### The band gap of Zn2Cd2SeS3 (P3m1) as a function of strain along [1-100] under uniaxial stress

At which strain along [1-100] under uniaxial stress does Zn2Cd2SeS3 (P3m1) reach a band gap of 0.674 eV, within 0.005 eV? We answer this with PBE+D3 calculations in GPAW. Before these calculations, the crystal structures were relaxed with PBEsol. Any run has to use one of 0, +1.2, +2.4 and +3.6 %.

The first run, at 0 %, gives 0.767 eV. Starting from an extreme setting left just one direction open once the first value proved too high. Next in line is +2.4 %, which yields 0.708 eV. A straight line through the last two runs reaches the target at about +3.8 %. The nearest available setting is +3.6 %, which gives 0.675 eV. This lies within the tolerance of the target, so the search ends after three runs.

The following table gives each run in turn, from first to last.

| strain (%) | band gap (eV) |
|---|---|
| 0 | 0.767 |
| 2.4 | 0.708 |
| 3.6 | 0.675 |